So here's the problem: for ZnSiSb2 (P3m1), what strain along [0001] under uniaxial stress gives a Fermi velocity of 3.86 ×10⁵ m/s, to within 0.02 ×10⁵ m/s? We'll work it out with PBE calculations in VASP 6.6.1. The set of possible runs is limited to 0, +1.2, +2.4 and +3.6 %.

We start at +2.4 % and get 4.07 ×10⁵ m/s. We're above the target, and from one run we can't see which way to go. The next run, at +3.6 %, gives 4.18 ×10⁵ m/s.

If we draw a straight line through the last two runs, it reaches the target at about +0.1 %. The nearest setting we can use is 0 %, and that gives 3.86 ×10⁵ m/s. This is close enough to the target of 3.86 ×10⁵ m/s, and we can stop.